Goal: a uniaxial stress of −5.29 GPa for HfC (rock salt), within 1.00 GPa, by varying the strain along [001] under uniaxial stress. All runs use PBE in GPAW 26.7.0. Each run must use one of the following settings: -2, -1, +1 and +2 %.

The search starts at +1 % with a result of 4.57 GPa. It is known that more stretching needs more tensile stress. As the value so far is too high, −2 % is chosen next and yields −10.65 GPa.

The last two runs give a linear estimate of about −0.9 %, so the next run is at −1 %, the nearest available setting. It gives −5.05 GPa. This meets the target −5.29 GPa within the tolerance. The search ends here, after three runs.